Selecting from crystals that contain palladium by volume per atom

The task is to find, among 9 crystals that contain palladium, one whose volume per atom is 17.2 Å³ to within 0.3 Å³. Each candidate is calculated in turn with r2SCAN in the unnamed code.

The mean atomic mass of all candidates is known beforehand and is given in the table.

| candidate | mean atomic mass (u) |
|---|---|
| Ni3PdSiGe3 (Pm) | 66.1 |
| Pd2SiGe (Pmc2_1) | 78.4 |
| PdGe (I-4m2) | 89.5 |
| CdPd (WC type) | 109.4 |
| Pd2Ru2SiGe (P-6m2) | 85.9 |
| NiPd5C2 (C2) | 76.9 |
| PdPt3Te3Se5 (R3) | 122.4 |
| Ba2ZrPdO6 (Fm-3m) | 56.8 |
| Nb2Pd3S8 (Pbam) | 58.6 |

We can use what is known about crystals that contain palladium. In earlier results, those with a higher mean atomic mass mostly had a larger volume per atom, and we choose the next candidate accordingly.

1. The first candidate is NiPd5C2, and its volume per atom comes out as 12.6 Å³.
2. The result is below the target, so the next candidate should have a higher mean atomic mass. We take CdPd, whose mean atomic mass is 109.4 u, and get 17.3 Å³.

This crystal meets the target of 17.2 Å³ within the tolerance, so it is the one we were looking for. The search took two runs.